Searching among films that contain carbon for a given electron affinity

The task is to find which of 9 films that contain carbon has an electron affinity of 4.4 eV, within 0.1 eV. The electron affinity is calculated with PBEsol in VASP, one candidate at a time.

The table below lists the band gap of each candidate, as known from earlier calculations.

| candidate | crystal structure | film | band gap (eV) |
|---|---|---|---|
| Rb4PdPtC4(010) | C2/m | 8.0 Å | 0.768 |
| SnC(10-10) | P6_3mc | 12.3 Å, H-capped | 1.530 |
| SiGe5C2(11-20) | P3m1 | 7.2 Å | 0.334 |
| Si2CSO(010) | Cc | 6.2 Å | 3.597 |
| Si3GeC2(100) | C2 | 9.9 Å | 0.517 |
| HfTiC2(10-10) | R-3m | 3.6 Å | 0.418 |
| PbCO3(010) | Pnma | 7.7 Å | 3.567 |
| GeSiC2(11-20) | R3m | 7.9 Å, H-capped | 2.072 |
| KC(100) | Immm | 11.7 Å | 2.982 |

Among films that contain carbon, a larger band gap has mostly gone together with a smaller electron affinity in earlier results, and the search makes use of this.

The first candidate is PbCO3(010), whose electron affinity comes out as 3.3 eV.

The value falls short, so we pick GeSiC2(11-20), whose band gap is smaller at 2.072 eV. It yields 2.7 eV.

With GeSiC2(11-20) the value moved the wrong way. The band gap guides the search, but it does not decide everything, and we carry on. Since the value is too low, the next candidate is SiGe5C2(11-20), with a smaller band gap of 0.334 eV. Its result is 4.4 eV.

This crystal is therefore the one we were looking for.